For W2MoSi4Ge2 (C2), we vary the biaxial strain in the (001) plane until the volume per atom matches 13.279 Å³ to within 0.040 Å³, calculated with PET-OMAD-S in UPET 0.3.1. Runs can be carried out only at -3.6, -2.4, -1.2 and 0 %, with no intermediate settings.

The search begins at -3.6 %, with a result of 13.190 Å³.

The value obtained so far is too low. It is known that stretching a crystal usually gives it more volume, so the search moves to -2.4 % and obtains 13.402 Å³. The target of 13.279 Å³ is bracketed by the neighbouring settings -3.6 % and -2.4 %, and no setting lies in between. Of the two, -3.6 % comes closer with 13.190 Å³, still outside the tolerance. Linear interpolation suggests about -3.1 %.